### Finding a crystal with a set ionisation energy among films with (110) faces

Using PBEsol in Quantum ESPRESSO 7.5, calculate the ionisation energy of 13 films with (110) faces one by one until one comes to 4.55 eV within 0.10 eV.

Band gap for each candidate, from earlier calculations:

```
candidate      crystal structure                     film  band gap (eV)
SnPb4Se5(110)             I4/mmm                    9.1 Å            0.5
Pb2TeSe(110)              Pmc2_1                   15.9 Å            0.3
TaBO4(110)              I4_1/amd                    6.6 Å            3.4
SrTe(110)              rock salt                    7.0 Å            1.0
BaS(110)               rock salt                   11.4 Å            1.6
LiCl(110)              rock salt                   12.6 Å            5.2
GaN(110)             zinc blende                   20.7 Å            1.6
CdS(110)             zinc blende                    8.3 Å            1.6
NaBr(110)              rock salt                    8.4 Å            3.7
BaO(110)               rock salt                    7.8 Å            1.7
Al5Ga2N7(110)                  –  11 Å, Ga at the surface            2.4
RbAuO(110)                I4/mmm                   14.0 Å            1.5
CdO(110)             zinc blende                    5.4 Å            0.8
```

Earlier results for films with (110) faces show that those with a larger band gap mostly have a higher ionisation energy. Used this to choose the next candidate.

Began with LiCl(110) and got 6.66 eV. Going to a smaller band gap because the value is too high: TaBO4(110), band gap 3.4 eV, result 7.99 eV. The result for TaBO4(110) runs counter to the rule and away from the target, which shows the band gap is not all that matters. The search goes on. Result above target. Next candidate Pb2TeSe(110), whose band gap of 0.3 eV is smaller. It gives 4.51 eV. Match found: this is the crystal that was looked for. Search closed.